For InAg (C2/m), the biaxial strain in the (001) plane is sought at which a volume per atom of 20.60 Å³ is obtained, with a tolerance of 0.05 Å³. All runs were carried out with PBEsol in the unnamed code. The set of settings for which runs are possible is limited to -1.5, 0, +1.5 and +3 %.

A first run at 0 % gives 20.23 Å³.
It is known that stretching a crystal usually gives it more volume. With the value so far too low, +1.5 % was therefore calculated next, giving 20.57 Å³.
The target value, 20.60 Å³, is thus reached within the tolerance, and the search was stopped.